This example shows how to search 15 crystals that contain manganese for a magnetocrystalline anisotropy energy of -0.0431 meV/atom, to within 0.0050 meV/atom, by calculating the magnetocrystalline anisotropy energy of one candidate at a time with PBEsol in GPAW. Earlier calculations give the orbital moment of the most magnetic element for every candidate, as shown here.

| candidate | structure | orbital moment of the most magnetic element (μB) |
|---|---|---|
| MnAu2Sn | Heusler | 0.002 |
| Mn3Ga | Cu3Au type | 0.015 |
| CsMnSb | P4/nmm | 0.046 |
| MnNi6Sn | P4/mmm | 0.028 |
| MnPd7 | Cmmm | 0.025 |
| Mn4Al5Co | P4/mmm | 0.043 |
| RbMnP | P4/nmm | 0.038 |
| Mn3Ge | Cu3Au type | 0.023 |
| Mn2Fe3Co | P-3m1 | 0.053 |
| MnTe | zinc blende | 0.028 |
| Mn2Al3Co | P4/mmm | 0.043 |
| Ti2MnAl2FePt2 | P-4m2 | -0.010 |
| Mn3Al | Cu3Au type | 0.015 |
| MnNi3 | Cu3Au type | 0.027 |
| MnAlCo2 | Heusler | 0.025 |

Among crystals that contain manganese, a higher orbital moment of the most magnetic element has mostly gone with a higher magnetocrystalline anisotropy energy in earlier results, and this helps us decide what to try next.

We start with RbMnP, whose magnetocrystalline anisotropy energy comes out as 0.0600 meV/atom.

That is too high, so we pick a crystal with a lower orbital moment of the most magnetic element: MnAu2Sn, whose orbital moment of the most magnetic element is 0.002 μB. It gives 0.0000 meV/atom.

The result is above the target, so the next candidate should have a lower orbital moment of the most magnetic element. We choose Ti2MnAl2FePt2, with -0.010 μB, and get -0.0445 meV/atom.

This is close enough, so this crystal is our answer after three runs.